### Finding the share of Nb replaced by Ta that gives Rb2KNb3O9 (P3m1) the wanted lattice parameter a

The aim here is to find the share of Nb replaced by Ta at which Rb2KNb3O9 (P3m1) has a lattice parameter a of 5.7250 Å, within 0.0030 Å. The calculations use r2SCAN in the unnamed code. We only have calculations at 0, 33.3, 66.7 and 100 %, so those are the settings to choose from.

We start at 0 %, which gives 5.7450 Å. An extreme setting was tried first. The value there is too high. Only one direction is left open. Setting 66.7 % is run next. It yields 5.7099 Å.

From the last two runs, a linear estimate gives roughly 38 %. The next run is at 33.3 %, the nearest available, and gives 5.7260 Å. That counts as a match for the target, and the search ends here after three runs.